**Finding the pressure that gives AgSbSe2 (P3m1) a chosen volume per atom**

At what pressure does the volume per atom of AgSbSe2 (P3m1) reach 26.775 Å³, to within 0.200 Å³? We answer this with calculations using AM05 in VASP. Only the settings 0, 2, 4 and 6 GPa are open to calculation, and no values in between can be tried.

The search opens with a run at 0 GPa, which gives 29.367 Å³.

So far the value is too high. Physics gives a clear hint here: pressure lowers the volume per atom. Following that hint, we move to 4 GPa and obtain 26.845 Å³. The search is finished, since this value is close enough to 26.775 Å³. It took two runs.